Tuning the density of LaRh3 (R-3m) through the pressure

The question addressed by these PBEsol calculations in VASP is at which pressure the density of LaRh3 (R-3m) equals 11.091 g/cm³, within a tolerance of 0.030 g/cm³. Only the settings 0, 3, 6, 9 and 12 GPa were available for the runs.

We start at 0 GPa, where the calculation yields 10.555 g/cm³. At this point the result is too low. It is known that pressure raises the density. This points the search toward 6 GPa, where the value is 10.912 g/cm³.

From the last two runs, a linear estimate puts the target at about 9.0 GPa. The closest setting available is 9 GPa, and there the result is 11.075 g/cm³. The result lies within the tolerance, and the search is complete after three runs.